## Adjusting the volume per atom of KLiHI (P4mm) by varying the biaxial strain in the (100) plane

Which biaxial strain in the (100) plane brings the volume per atom of KLiHI (P4mm) to 29.6 Å³, within 0.2 Å³, was established by successive PBE calculations with VASP. Only the settings -1.5, 0, +1.5 and +3 % can be examined, as the runs are restricted to these values.

The value obtained at +1.5 %, the starting point, is 29.1 Å³. It is known that stretching a crystal usually gives it more volume. As the result so far was too low, the search continued with +3 %, yielding 29.9 Å³. The search ended without a suitable setting. The target of 29.6 Å³ lies between the results for the neighbouring settings +1.5 % and +3 %, but neither comes within the tolerance. The closer of the two is +3 %, with 29.9 Å³, and a straight line between the two results reaches the target at about +2.4 %.